The aim is to find the share of Sr replaced by Ca at which Sr3PbO (Pm-3m) has a volume per atom of 24.030 Å³, to within 0.300 Å³. Calculations use PBE+D3(BJ) in VASP. The available runs cover 0, 33.3, 66.7 and 100 % and no other settings.

A first run at 100 % yields 22.216 Å³.

Run one was made at the edge of the available settings. Its value was too low, which leaves settings on one side only. Setting 33.3 % comes next and gives 25.639 Å³.

Drawing a straight line through the last two points gives about 65 %. The nearest setting we can use, 66.7 %, yields 23.967 Å³.

This is within the tolerance, so the search stops here.